# Identification of a crystal of prescribed minimum direct gap among crystals that contain selenium

Which of 9 crystals that contain selenium has a minimum direct gap of 0.575 eV, within 0.050 eV? The minimum direct gap is calculated with AM05 in VASP, one candidate at a time. The geometries used here had been relaxed with PBE.

Known values of the mean atomic mass are given for all candidates in the following table.

```
candidate	mean atomic mass (u)
Ge5SnTe4Se2 (Cm)	95.85
Sn4SeS7 (R3m)	64.85
LiInTeSe (P3m1)	82.08
ScAgSe2 (I4_1/amd)	77.69
Zn8SeS7 (P3m1)	51.65
Cd6SeS5 (P3m1)	76.14
Ge4Se5S3 (C2)	65.13
HfSe2 (P2_1/c)	112.14
MgSeO4 (Cmcm)	27.88
```

In earlier results for crystals that contain selenium, the mean atomic mass and the minimum direct gap mostly change in opposite directions: a higher mean atomic mass is accompanied by a smaller minimum direct gap. The choice of candidates follows this trend.

1. A first calculation is made for MgSeO4, giving 3.100 eV.
2. Since the result is too high, a higher mean atomic mass is required. The candidate Ge5SnTe4Se2 (95.85 u) gives 0.602 eV.

This crystal is accordingly taken as the one that was looked for, and no further crystals are examined.